The 17 films with (11-20) faces considered here are calculated one at a time with HSEsol in VASP, until one gives an electron affinity of 3.41 eV within 0.06 eV. Before these calculations, the structures were relaxed with PBE. Earlier calculations give the band gap of every candidate, as set out in the following table.

```
candidate,crystal structure,film,band gap (eV)
GeTe(11-20),R3m,6.3 Å,1.0
Hg2TeSe(11-20),P3m1,9.1 Å,1.3
Y3C2I(11-20),P-3m1,5.6 Å,0.3
CuAgCl2(11-20),P3m1,3.9 Å,3.0
MgZnO2(11-20),R3m,9.8 Å,3.4
LaAlCu2O4(11-20),–,"8 Å, Al at the surface",3.5
ZnSnAs2(11-20),P3m1,8.4 Å,1.0
SnPbTeS(11-20),R3m,6.6 Å,0.8
MgAlGaO4(11-20),R3m,7.9 Å,3.9
B2PN(11-20),R3m,8.7 Å,1.1
Al3As2P(11-20),P3m1,6.0 Å,1.0
SnPb2SeS2(11-20),P3m1,4.3 Å,2.0
SiGe(11-20),P-3m1,"7.9 Å, H-capped",2.0
Cd2TeSe(11-20),P3m1,6.8 Å,2.4
AlIn2AsP2(11-20),P3m1,6.2 Å,1.3
AlGaPN(11-20),R3m,5.3 Å,1.6
Al2GaSbAs2(11-20),P3m1,8.4 Å,1.5
```

The choice is guided by earlier results for films with (11-20) faces, in which a larger band gap is mostly accompanied by a smaller electron affinity.

The search begins with AlGaPN(11-20), which gives 4.38 eV.

With the result above the target, CuAgCl2(11-20) follows, having a band gap of 3.0 eV, which is larger. Its result is 3.37 eV.

This crystal meets the target within the tolerance and is the one sought, found after two runs.